## Finding the wanted formation energy among crystals that contain indium

The task is to find, among 11 crystals that contain indium, one whose formation energy is -1.548 eV/atom, within 0.030 eV/atom. I calculate candidates one by one with PET-OMAD-S in UPET. Here is the known mean atomic mass of every candidate.

```
candidate      structure  mean atomic mass (u)
In3Sb2As           I-4m2                110.48
RbInSe2             R-3m                 89.56
AlGa2InS6             R3                 47.36
YAlIn2N4              Pm                 50.19
Al2InAsN2          I-4m2                 45.29
Sc4AlInN6             C2                 33.81
AlIn5Sb4As2         P3m1                103.16
InAlN2            Pna2_1                 42.45
Al2Ga5In3Sb10         Pm                 98.23
SrAl2InSb           P3m1                 75.63
GaIn4Sb3P2          Imm2                 95.62
```

I let earlier results for crystals that contain indium guide the choice. In those, the formation energy is mostly higher where the mean atomic mass is higher. First comes SrAl2InSb. Its formation energy is -0.204 eV/atom. Too high, so I move to a lower mean atomic mass. Sc4AlInN6 has 33.81 u and comes out at -1.527 eV/atom. That is within the tolerance, so this is the crystal the search was for.